# Finding the biaxial strain in the (001) plane that gives Pt (fcc) a wanted volume per atom

For Pt (fcc), we search for the biaxial strain in the (001) plane that yields a volume per atom of 15.11 Å³, allowing a deviation of 0.01 Å³. Each trial is a calculation with PBEsol in GPAW. The calculations, however, can only be carried out at -0.8, 0, +0.8 and +1.6 %, and at no other settings.

A first calculation at 0 % returns 15.04 Å³. The result up to this point is too low. It is known that stretching a crystal usually gives it more volume, so the setting has to be shifted accordingly, and with +1.6 % the calculation gives 15.18 Å³. If the last two results are joined by a straight line, the target falls at about +0.80 %. The closest setting on offer is +0.8 %, which gives 15.11 Å³. The result is close enough to the target value of 15.11 Å³ to fall within the tolerance, and the search is complete after three runs.